From a set of 13 crystals of space group Amm2, a crystal with a mean nearest-neighbour distance of 2.37 Å is sought, with a tolerance of 0.03 Å. The mean nearest-neighbour distance is computed for one candidate at a time using PBEsol in GPAW 26.7.0. The following table lists the candidates and their known mean atomic mass.

| candidate | mean atomic mass (u) |
|---|---|
| Ta3NbO10 | 56.8 |
| TiTaAl3Co | 61.4 |
| InAg9SnBi | 117.8 |
| Mg2SeSO8 | 24.0 |
| ZrHfCo4Si2Ge2 | 70.7 |
| GeSnO3 | 47.9 |
| Hf3Ti2NbN6 | 67.3 |
| Al3BAs4 | 48.9 |
| Hf2NbMoO8 | 56.2 |
| CuPS2 | 39.7 |
| ScVPt2 | 121.5 |
| HfGeO3 | 59.8 |
| AlGaIn2As4 | 78.3 |

For crystals of space group Amm2, previous results indicate that the mean nearest-neighbour distance is mostly larger where the mean atomic mass is higher. The next candidate is chosen on this basis. GeSnO3 is taken as the first candidate. The calculated mean nearest-neighbour distance is 1.97 Å. Being below the target, this result points to a crystal with a higher mean atomic mass. AlGaIn2As4, whose mean atomic mass is 78.3 u, gives 2.51 Å. Fitting a straight line to the last two points gives a mean atomic mass of roughly 70.4 u for the target. Among the candidates left, ZrHfCo4Si2Ge2, with 70.7 u, is closest. Its result is 2.36 Å. This crystal is therefore the one sought, and the search ends after three runs.